# Volume per atom of In4TeSeS2 (P3m1) as a function of share of In replaced by Ga: locating a target value

For In4TeSeS2 (P3m1), the share of In replaced by Ga is sought at which the volume per atom equals 25.3 Å³ within 0.2 Å³. The search uses PBE+D3(BJ) as implemented in VASP 6.6.1. The available runs are restricted to 0, 37.5, 62.5, 75 and 100 %.

Starting at 62.5 % yields 25.9 Å³. Too high so far. A second run, needed to establish the direction, is made at 100 % and returns 24.1 Å³. A straight line through the last two runs reaches the target at about 75 %. The nearest available setting is 75 %, which gives 25.3 Å³. With this the target of 25.3 Å³ is met to within tolerance, and no further runs are needed.